For 9 crystals that contain germanium, the question is which one reaches a band gap of 1.494 eV within 0.070 eV. One candidate after another is calculated with PBE, using CP2K 2026.2. Before these calculations, all structures had been relaxed using r2SCAN. Listed below is the mean atomic mass of each candidate, known before the search.

```
candidate   structure  mean atomic mass (u)
Pd4SiGe           P-6                 87.73
Ba2CdGeO5        Pmm2                 59.97
MgCdWGeO6          R3                 48.92
HfSi2GeO8          P2                 36.27
Zr3TaGe2C2       Cmm2                 77.99
Ru4Si3Ge           R3                 70.15
Hf3GeO8         P-4m2                 61.34
Ge5Sn3          P-43m                 89.91
Si2GeSnTe8         P3                105.69
```

Earlier results for crystals that contain germanium show that those with a higher mean atomic mass mostly have a smaller band gap, and this guides the choice.

Calculation begins with Pd4SiGe, which gives 0.000 eV.

The value is below the target. Moving to a lower mean atomic mass, the search turns to Ba2CdGeO5 (59.97 u), which gives 0.000 eV.

Because the last result is too low, HfSi2GeO8 is chosen next for its lower mean atomic mass, 36.27 u. It yields 3.657 eV.

A straight line through the last two results places the target at a mean atomic mass of about 50.29 u. Of the remaining candidates, MgCdWGeO6 comes closest (48.92 u), and it gives 1.723 eV.

The search ended without a match. Based on the results gathered and the rule that guided the search, the wanted crystal was expected to have a mean atomic mass between 48.92 u and 59.97 u, yet none of the untried candidates fell within that range. The closest result was that of MgCdWGeO6, at 1.723 eV.